For TaMoSiC (R3m), we searched for the biaxial strain in the (0001) plane at which the volume per atom equals 13.70 Å³ to within 0.01 Å³, using r2SCAN as implemented in VASP 6.6.1. The setting can take only the values -0.8, 0, +0.8 and +1.6 %, and no other values were available for the calculations.

The search begins at 0 %, with a result of 13.56 Å³. Our value is too low. We know that stretching a crystal usually gives it more volume, so the next setting to try is +1.6 %, and it yields 13.70 Å³. With this, the target of 13.70 Å³ is met within the tolerance, and the search is finished after two runs.